**Finding the isotropic strain that gives SrO (rock salt) a chosen volume per atom**

We want the volume per atom of SrO (rock salt) to come to 16.7 Å³, give or take 0.2 Å³, by changing the isotropic strain. Each run is a calculation with PBEsol in the unnamed plane-wave code. Only the following settings are available for runs: -4.77, 0, +1.33, +1.63, +2.6 and +4.38 %.

We begin at +1.33 % and obtain 17.5 Å³.

Because a stretched lattice has more volume per atom, a result that is too high points toward 0 %. Running at 0 %, we obtain 16.8 Å³.

That is within the tolerance, and the search is complete.